**Setting the volume per atom of FeNi3 (R-3m) by variation of strain along [11-20] under uniaxial stress**

The aim was to find the strain along [11-20] under uniaxial stress at which the volume per atom of FeNi3 (R-3m) reached 10.62 Å³, within 0.01 Å³. This was determined by calculations with PBEsol in VASP. Runs were possible only at the following settings: -2, -1, 0, +1 and +2 %.

At 0 %, the initial calculation yielded 10.54 Å³. The current value was too low, and because stretching a crystal usually gives it more volume, the search turned to the side this implied. At +2 % the result was 10.63 Å³. As this was within the tolerance, the search stopped at that point. Exactly 10.62 Å³ would be reached, by interpolation between the runs, at about +1.78 %.